### Screening crystals of three elements by mean nearest-neighbour distance

Target: a mean nearest-neighbour distance of 2.029 Å, within 0.040 Å, among 16 crystals of three elements. Candidates were calculated one by one with vdW-DF-C09 in SIESTA 5.4.2.

The candidates with their known mean atomic mass:

```
candidate                  mean atomic mass (u)
BiSCl (Pnma)                                 92
Zr2Hf3N5 (R-3m)                              79
NaNbO3 (cubic perovskite)                    33
Al3PN2 (P3m1)                                23
Cd4SnS5 (R-3m)                               73
CaHfPt2 (Amm2)                              152
ZnCdTe2 (Cm)                                108
CdSn3S4 (C2/m)                               75
VCrS4 (P-6m2)                                39
CsScSe2 (R-3m)                               84
Cu3Au3Sn2 (Pmm2)                            127
Pt2RhTe6 (C2/m)                             140
Sn4PbSe5 (I4/mmm)                           108
GeSnS2 (Pmn2_1)                              64
CaTiO3 (I4/mcm)                              27
Mo2Te3Se (Pmn2_1)                           109
```

Earlier results for crystals of three elements suggest that the mean nearest-neighbour distance is mostly larger where the mean atomic mass is higher, and the search uses this as a guide.

First up is GeSnS2: its mean nearest-neighbour distance comes out at 2.581 Å. The value is too high, so the next candidate, CaTiO3, has a lower mean atomic mass (27 u). It yields 2.037 Å. This crystal matches the target of 2.029 Å, and the search stops.